### Fermi velocity among crystals that contain nickel

Which of 9 crystals that contain nickel has a Fermi velocity of 4.76 ×10⁵ m/s, within a tolerance of 0.20 ×10⁵ m/s? To answer this, the Fermi velocity is computed for each candidate in turn with SCAN+rVV10 in VASP 6.6.1.

Previous calculations have established the volume per atom of each candidate, and these values are summarized in the table.

```
candidate  structure  volume per atom (Å³)
FeNiPt2         P2/m                 13.19
FeCo2Ni         P2/m                 10.77
NiRh2           Immm                 12.48
NiAuSnSb        P3m1                 19.28
NiO        CsCl type                  8.57
NiAuPdSn        P3m1                 17.56
FeNi          P4/mmm                 10.87
InNiAuSn        P3m1                 18.94
FeNiPd2         P2/m                 13.19
```

Prior results for crystals that contain nickel suggest that the Fermi velocity is mostly higher where the volume per atom is larger, and the search makes use of this relation.

The first calculation concerns NiO and yields a Fermi velocity of 2.10 ×10⁵ m/s.

As the result is too low, FeNiPt2 is chosen next, its volume per atom of 13.19 Å³ being larger. It produces 4.75 ×10⁵ m/s.

The value lies within the tolerance of the target, and the crystal sought has been identified after two runs.